## Tuning the mean nearest-neighbour distance of AlInSbP (Pmm2) by strain along [100] under uniaxial stress

For AlInSbP (Pmm2), the question was at which strain along [100] under uniaxial stress its mean nearest-neighbour distance would equal 2.523 Å, to within 0.001 Å. Runs with PBEsol in GPAW were made to answer it. Runs could be performed only at 0, +0.75, +1.5 and +2.25 %.

The first value obtained, at 0 %, was 2.519 Å.

Because stretching a crystal usually moves its atoms apart, and the value obtained so far was too low, the appropriate next setting was +1.5 %. It gave 2.526 Å.

A straight line through the last two runs reached the target at about +0.86 %. The nearest available setting was +0.75 %, which gave 2.523 Å.

This met the target within the tolerance, which concluded the search.